**Finding the biaxial strain in the (0001) plane that gives NiAs (NiAs type) the density we want**

We run GPAW 26.7.0 with LDA on NiAs (NiAs type) and change the biaxial strain in the (0001) plane until the density lands on 8.115 g/cm³, within 0.020 g/cm³. We can only run calculations at -2, -1, 0, +1 and +2 %, so those are the settings we have to work with.

At 0 %, our first calculation gives 8.207 g/cm³.

Right now we are too high. Here the physics helps: stretching a crystal usually lowers its density. That points us to +1 %, which gives 8.119 g/cm³. We now hit 8.115 g/cm³ within the tolerance, which finishes the search after two runs.